The biaxial strain in the (0001) plane at which the band gap of GeSiC2 (P-6m2) reaches 1.20 eV, within 0.01 eV, was determined from PBEsol+D3(BJ) calculations performed with GPAW. The structures used here were obtained from a preceding relaxation with PBE+D3(BJ). No runs are possible at settings other than -0.75, 0, +0.75 and +1.5 %.

The search was started at +0.75 %, where 1.16 eV was found.

The first result is below the target, so a second point at 0 % was calculated to find the direction of change. A value of 1.22 eV was obtained.

Although the target of 1.20 eV is bracketed by the results for the neighbouring settings 0 % and +0.75 %, both deviate from it by more than the tolerance. The best agreement is found for 0 %, with 1.22 eV. By linear interpolation, the target would be reached at roughly +0.25 %.